Among 12 crystals of two elements, I looked for a volume per atom of 14.04 Å³ to within 0.70 Å³, calculating one candidate at a time with SOGGA in VASP 6.6.1. For every candidate, the mean atomic mass is already known:

| candidate | structure | mean atomic mass (u) |
|---|---|---|
| HgSe | wurtzite | 139.78 |
| BP | zinc blende | 20.89 |
| ZnTe | zinc blende | 96.49 |
| PtS | zinc blende | 113.57 |
| NbN | WC type | 53.46 |
| WO3 | ReO3 type | 57.96 |
| TaCo5 | C2/m | 79.27 |
| LuSe | rock salt | 126.97 |
| HgS | wurtzite | 116.33 |
| Nb3Mo | Fm-3m | 93.67 |
| TiPd | Pmma | 77.14 |
| Pd2Ge | P-62m | 95.16 |

Earlier results offer a useful hint for crystals of two elements. Those with a higher mean atomic mass mostly also have a larger volume per atom, so I chose with that in mind. The first candidate is BP, and its volume per atom comes out as 11.47 Å³. Falling short of the target, I turned to a crystal with a higher mean atomic mass, NbN at 53.46 u. It gives 10.56 Å³. That step with NbN took me further from the target, which shows that the mean atomic mass is not everything. The search goes on. Falling short of the target, I turned to a crystal with a higher mean atomic mass, TiPd at 77.14 u. It gives 14.95 Å³. The value is too high, so the next candidate has a lower mean atomic mass: WO3, at 57.96 u, giving 13.76 Å³. This is the crystal I was looking for, and the search ends after four runs.